The question is which pressure gives HfC (rock salt) a volume per atom of 11.7 Å³, to within 0.1 Å³, and it is answered by PET-OMAD-S calculations in UPET 0.3.1. Calculations are available only at 0, 4, 8 and 12 GPa, so the answer has to be chosen from among these settings.

At 0 GPa, the first run gives a value of 12.2 Å³. As the value we have is too high, we use the fact that pressure lowers the volume per atom to decide where to go next. This points to 8 GPa, for which the calculation gives 11.9 Å³.

On a straight line through the last two points, the target lies at about 13.3 GPa. The closest setting we can use is 12 GPa, and there the result is 11.7 Å³. This is within the tolerance, so the search ends here after three runs.

Each run mentioned above appears once in the table that follows, in the order it was done.

| pressure (GPa) | volume per atom (Å³) |
|---|---|
| 0 | 12.2 |
| 8 | 11.9 |
| 12 | 11.7 |